**Finding a target effective electron mass among crystals of three elements**

Using optB88-vdW in CP2K 2026.2, the effective electron mass was calculated for one candidate at a time, to find which of 12 crystals of three elements reaches 0.322 mₑ, within 0.020 mₑ. Be aware that the structures were not relaxed with the same method. The relaxation was done earlier with r2SCAN.

The minimum direct gap of each candidate is known from earlier calculations and listed below.

```
candidate  structure  minimum direct gap (eV)
AlGa4As5         R3m                    0.543
CaCu2O2     I4_1/amd                    1.534
AlGa4P5          R3m                    1.715
HfSn3O8         Cmmm                    1.955
CdSnO2        P2_1/m                    1.150
BaTeF6          Fdd2                    5.288
AlGa4N5          R3m                    2.054
HfSnS4          Imma                    0.406
Ga3In2P5         R3m                    0.699
ZnCd4Te5         R3m                    0.644
Al5GaSb6          Cm                    0.895
ZrSiC2        P6_3mc                    0.920
```

Earlier results for crystals of three elements show that those with a larger minimum direct gap mostly have a larger effective electron mass. This guides the choice of the next candidate.

The first candidate is CaCu2O2, whose effective electron mass comes out at 0.239 mₑ. Since the value is too low, the next candidate should have a larger minimum direct gap. That is AlGa4P5, at 1.715 eV, and it yields 0.326 mₑ. The search is finished: this is the crystal that was sought, found after two runs.